Which of 12 crystals that contain nitrogen reaches a minimum direct gap of 4.359 eV, within 0.100 eV? To answer this, I computed the minimum direct gap of one candidate at a time with LAK in VASP. For the geometries, I used structures relaxed beforehand with a different method, PBE.

The following table lists the mean atomic mass, already known for every candidate.

\begin{tabular}{lrr}
\hline
candidate & structure & mean atomic mass (u) \\
\hline
ZnGeN2 & P2\_1/c & 41.5 \\
YAlBN3 & P3m1 & 28.1 \\
YAlInN3 & Imm2 & 45.5 \\
Y2Sc2InN5 & R3m & 45.3 \\
Si3N4 & Fd-3m & 20.0 \\
Al4Ga4P7N & Cm & 38.6 \\
Al3Ga2BN6 & P3m1 & 26.3 \\
AlN & wurtzite & 20.5 \\
AlB3N4 & R3m & 14.4 \\
Y2Sc4GaN7 & R3m & 37.5 \\
Sc2AlN3 & Immm & 26.5 \\
AlIn2N3 & P-3m1 & 49.8 \\
\hline
\end{tabular}

Within crystals that contain nitrogen, earlier calculations show that the minimum direct gap mostly moves against the mean atomic mass, such that a higher mean atomic mass means a smaller minimum direct gap. The search followed this trend.

The first candidate was Y2Sc2InN5, for which I obtained a minimum direct gap of 1.832 eV. This is too low, so I turned to a crystal with a lower mean atomic mass: Al3Ga2BN6, whose mean atomic mass is 26.3 u. It gave 3.595 eV. A straight line through the last two results puts the target at a mean atomic mass of about 18.1 u. Of the remaining candidates, Si3N4 comes closest, at 20.0 u, and it gave 4.337 eV. With this result inside the tolerance, I identified this crystal as the one sought.